A search was made for the biaxial strain in the (001) plane that brought the minimum direct gap of CaGa4O7 (C2/c) to 2.558 eV, within 0.010 eV, using calculations with PBE in the unnamed plane-wave code. Runs were possible only at the following settings: -2, -1, 0, +1 and +2 %.

The first run, at 0 %, gave 2.535 eV. The value was below the target. To establish the direction of change, a second run was made at +2 %, and it gave 2.397 eV. As the last step led away from the target, the next calculation was carried out at -1 %, yielding 2.599 eV. No available setting met the tolerance. The target, 2.558 eV, fell between the results at -1 % and 0 %, and of these 0 % came nearest, giving 2.535 eV. Linear interpolation between them suggested a setting of about -0.4 %.